We look for the biaxial strain in the (0001) plane that brings the maximum zone-centre phonon frequency without LO shift of ZrHf (WC type) to 154.46 cm⁻¹, to within 0.60 cm⁻¹, calculating with PBEsol in SIESTA. The settings available for the runs were -4.5, -3, -1.5 and 0 %, and no others.

The first run, at 0 %, gives 138.06 cm⁻¹. Our first run used the outermost setting there is, and the value it gave is too low. That leaves just one side to explore, so we move on to −1.5 %, which yields 143.97 cm⁻¹. Going by a straight line through the last two runs, the target lies at about −4.2 %. So the next run is at −4.5 %, the nearest possible setting, which gives 155.78 cm⁻¹. Between −4.5 % and −1.5 % the result crosses the target. At −3 %, in that range, we get 152.72 cm⁻¹. The settings −4.5 % and −3 % are neighbours, and the target of 154.46 cm⁻¹ lies between their results, yet neither result falls within the tolerance. The closer of the two is −4.5 %, with 155.78 cm⁻¹. A straight line between the two results reaches 154.46 cm⁻¹ at about −3.9 %.